**A screen of crystals that contain manganese by mean nearest-neighbour distance**

In this part we want to find which of 12 crystals that contain manganese has a mean nearest-neighbour distance of 2.570 Å, within 0.030 Å. The mean nearest-neighbour distance is calculated for one candidate at a time with PBEsol in Quantum ESPRESSO 7.5.

To guide the search, the table shows the known mean atomic mass of each candidate.

<table>
<tr><th>candidate</th><th>structure</th><th>mean atomic mass (u)</th></tr>
<tr><td>Mn2PCl</td><td>R-3m</td><td>44.08</td></tr>
<tr><td>MnBe2Co</td><td>Heusler</td><td>32.97</td></tr>
<tr><td>MnNi2Sb</td><td>P4_2/mmc</td><td>73.52</td></tr>
<tr><td>MgMnO3</td><td>I4/mcm</td><td>25.45</td></tr>
<tr><td>MnFeNi3Pd3</td><td>P-4m2</td><td>75.77</td></tr>
<tr><td>Mn2MoSi</td><td>Heusler</td><td>58.48</td></tr>
<tr><td>Mn3ZnO7</td><td>R-3</td><td>31.11</td></tr>
<tr><td>Mn3CuF8</td><td>P2/m</td><td>31.70</td></tr>
<tr><td>VMnBe</td><td>Ama2</td><td>38.30</td></tr>
<tr><td>Mn4Cu</td><td>R-3m</td><td>56.66</td></tr>
<tr><td>Mn3NiN</td><td>P-4m2</td><td>47.50</td></tr>
<tr><td>MnSn2</td><td>I4/mcm</td><td>97.45</td></tr>
</table>

Previous results for crystals that contain manganese suggest that the mean atomic mass and the mean nearest-neighbour distance tend to rise together: a higher mean atomic mass mostly means a larger mean nearest-neighbour distance. We let this guide our choice.

1. First we calculated MgMnO3: 1.914 Å.
2. The value is below the target, so we picked MnFeNi3Pd3, which has a higher mean atomic mass (75.77 u). Its result is 2.582 Å.

That is close enough, so this is the one.